For Ga3CuAs2Te2 (P-4m2), we search for the share of As replaced by P that gives a lattice parameter a of 4.1177 Å within 0.0040 Å, using r2SCAN in VASP 6.6.1. For this question, the data set offers runs at 0, 25, 50, 75 and 100 % and nowhere else.

A first run at 100 % returns 4.0263 Å.
A value that is too low at the outermost setting leaves only one direction open. The search therefore tries 75 % next and obtains 4.0492 Å.
Drawing a straight line through the last two results, we expect the target at about 0 %. The run at 0 %, the nearest option, yields 4.1163 Å.
That matches the target of 4.1177 Å within the tolerance, and the search ends after three runs.

The following table records all runs from this section in the order they ran.

| share replaced (%) | a (Å) |
|---|---|
| 100 | 4.0263 |
| 75 | 4.0492 |
| 0 | 4.1163 |